Goal: find the pressure at which BeO (wurtzite) has a shortest interatomic distance of 1.644 Å (±0.001 Å). All runs used PBE in the unnamed plane-wave code. Runs are only available at -2, -1, 0, 0.3, 0.7, 1.5, 3, 5 and 7.5 GPa.

The first run, at 0 GPa, gives 1.656 Å. Since pressure usually brings the atoms closer together and the value so far is too high, 1.5 GPa is the next setting to try. It gives 1.652 Å. A linear estimate from the last two runs points to about 4.50 GPa, so I ran the nearest setting, 5 GPa: 1.643 Å. That is close enough, so the search stops after three runs.